**On the dependence of the volume per atom of ScAuGe (P6_3mc) on pressure**

The aim is to find, by calculation with r2SCAN in the unnamed code, the pressure for which the volume per atom of ScAuGe (P6_3mc) equals 17.288 Å³ within 0.070 Å³. Calculations are available at 0, 2.5, 5 and 10 GPa and at no other settings.

The first run, at 0 GPa, gives 18.650 Å³. So far the result is too high. It is known that pressure lowers the volume per atom, and this points the search toward 2.5 GPa. The value there is 18.252 Å³. Fitting a straight line to the last two runs gives an estimate of about 8.6 GPa for the target. With 10 GPa as the nearest available setting, the result is 17.276 Å³. This lies within the tolerance of the target, and the search ends after three runs.